## Which of the crystals of space group Pm that contain sulfur meets a set band gap

We search 11 crystals of space group Pm that contain sulfur for one with a band gap of 2.79 eV, within 0.07 eV, computing candidates one by one with PBE0@PBE in GPAW. The structures had been relaxed beforehand with PBEsol.

Below, every candidate appears with its known mean atomic mass.

```
candidate	mean atomic mass (u)
La8Se3S3N4	83
MgZn4Hg3S8	72
Mg3ZnTe2SeS	63
Mg2Zn2Te2SeS	68
Mg8TeSeS6	37
Zn4Te2SeS	78
MgZn3S4	44
CdPbS2O6	48
Zn4Se3S	66
Cd4Se3S	90
MgZn3Te2SeS	73
```

Among crystals of space group Pm that contain sulfur, a higher mean atomic mass has mostly gone with a smaller band gap in earlier results, and the search uses this as a guide.

We start with MgZn3Te2SeS, which gives 2.69 eV.

Too low. Moving to a lower mean atomic mass, we try Mg2Zn2Te2SeS (68 u) and get 2.78 eV.

That matches the target of 2.79 eV, and the search among crystals stops here.